The aim is to find the biaxial strain in the (001) plane giving Si4GeC3 (Pmm2) a volume per atom of 12.39 Å³, accurate to 0.02 Å³. Each run is an r2SCAN calculation in VASP 6.6.1. We can run calculations at -0.75, 0, +0.75 and +1.5 % and at no other settings.

The search begins with a run at +1.5 %, giving 12.61 Å³. So far the result is too high, and we know that stretching a crystal usually gives it more volume. That points to +0.75 % as the next setting. It gives 12.50 Å³. A linear estimate from the last two runs gives about 0.00 %. The nearest setting we can use is 0 %, and it yields 12.38 Å³. This meets the target of 12.39 Å³ within the tolerance, so no further runs are needed.

The runs mentioned on this page are tabulated below in the sequence they were done.

```
strain (%)  volume per atom (Å³)
1.5                        12.61
0.75                       12.50
0                          12.38
```